The aim of this search is a lattice parameter a of 3.281 Å within 0.007 Å among 10 crystals of the CsCl type. The lattice parameter a of each candidate was calculated individually with PBEsol in CP2K 2026.2.

The following table lists the mean atomic mass of each candidate, which was known before the search.

| candidate | mean atomic mass (u) |
|---|---|
| MnHg | 127.76 |
| TiZn | 56.62 |
| AlIr | 109.60 |
| YIr | 140.56 |
| ZnAg | 86.62 |
| ScCu | 54.25 |
| HfRu | 139.78 |
| TiPd | 77.14 |
| HfMo | 137.22 |
| LiHg | 103.77 |

Earlier results for crystals of the CsCl type show that those with a higher mean atomic mass mostly have a larger lattice parameter a. I used this to guide the choice of the next candidate.

For the first candidate, ScCu, the calculation gives 3.212 Å. Because this is too low, I picked TiPd next, with a higher mean atomic mass (77.14 u). The calculation yields 3.139 Å. The result for TiPd moved away from the target, contrary to the rule of thumb, so the mean atomic mass is clearly not the only factor. I continued the search from here. Since the result falls short of the target, the next candidate has a higher mean atomic mass. I took MnHg (127.76 u) and obtained 3.284 Å. This crystal is therefore the one I was looking for.